**Finding the pressure that gives Ru3Mo2 (P3m1) a chosen mean nearest-neighbour distance**

Using MACE-MPA-0 in MACE, we look for the pressure at which Ru3Mo2 (P3m1) has a mean nearest-neighbour distance of 2.6776 Å, give or take 0.0008 Å. Only the settings 0, 4, 8 and 12 GPa can be used for runs.

A first run at 0 GPa yields 2.6823 Å. So far the result is too high, and pressure usually brings the atoms closer together. The search therefore moves to 8 GPa, on the side that corrects this, and obtains 2.6715 Å. A straight line through the last two runs reaches the target at about 3.5 GPa. The nearest setting available is 4 GPa, which gives 2.6773 Å. Since this is close enough to 2.6776 Å, within the tolerance, no further runs are needed. The search took three runs in total.